At which pressure does the band gap of AlN (P4_2/mnm) come to 3.71 eV? The answer is found by calculations with PBEsol in the unnamed plane-wave code. A deviation of up to 0.01 eV is accepted. Calculations are restricted to the settings -2, -1, 0, 0.3, 0.7, 1.5, 3, 5, 7.5 and 10 GPa.

A first calculation is made at 0 GPa. It returns 3.75 eV. Since the value is too high, the setting has to change. Which way to change it is unknown after one run. The run at 1.5 GPa gives 3.80 eV. A straight line through the last two runs reaches the target at about -1.20 GPa. The nearest available setting is -1 GPa. The run at -1 GPa gives 3.71 eV. The result matches the target of 3.71 eV within the tolerance. No further runs are needed.